To find the strain along [010] under uniaxial stress for which the uniaxial stress of Hf3SiO8 (Immm) is -6.6 GPa (within 0.7 GPa), I ran a series of PBE calculations in VASP 6.6.1. Only -1.6, -0.8, +0.8 and +1.6 % can be used as settings.

I started at -0.8 %, which gives -3.4 GPa. I found the value to be too high. As more stretching needs more tensile stress, the next setting to try was -1.6 %, and it gave -7.0 GPa. This falls within the tolerance, which ends the search after two runs. By interpolation between the runs, the value of exactly -6.6 GPa corresponds to roughly -1.511 %.